Our aim was to identify, among 12 crystals of three elements, a crystal with a bulk modulus of 201.1 GPa to within 8.0 GPa. Each candidate's bulk modulus was calculated in turn with PBEsol in VASP.

The mean nearest-neighbour distance of each candidate is known from earlier calculations and is listed in the table below.

```
candidate  structure  mean nearest-neighbour distance (Å)
Cs3NaI4        Pm-3m                               3.7289
AlB3N4          Amm2                               1.6001
TaV2W        Heusler                               2.6743
CoRu3Si8       Pm-3m                               2.3215
Cd4Te3Se       Pm-3m                               2.9622
ZrGeO4        P4/nbm                               1.8604
Mg2H3F          Imma                               1.9351
Mg8SiPb3       Pm-3m                               2.8448
TaCu3S4        P-43m                               2.3177
PdPtAs4          P-1                               2.4222
Y3InAg2        P-3m1                               3.0746
NbPdSi          Pnma                               2.4959
```

Since earlier work on crystals of three elements found that a larger mean nearest-neighbour distance usually accompanies a lower bulk modulus, the candidates were chosen with this in mind. We began with Mg8SiPb3 and obtained a bulk modulus of 43.1 GPa. That was lower than wanted, so the search continued with Mg2H3F, which has a smaller mean nearest-neighbour distance at 1.9351 Å. Its result was 60.5 GPa. With the value below the target, we moved to AlB3N4, whose mean nearest-neighbour distance of 1.6001 Å is smaller, and found 307.6 GPa. A straight line through the last two results puts the target at a mean nearest-neighbour distance of about 1.7445 Å. Of the remaining candidates, ZrGeO4 comes nearest with 1.8604 Å, and it gave 233.6 GPa. Taken together, the results so far and the rule that guided the search place the wanted crystal at a mean nearest-neighbour distance between 1.8604 Å and 1.9351 Å, yet none of the untried candidates falls in that range, so the search ends here without a match. The closest result was that of ZrGeO4, at 233.6 GPa.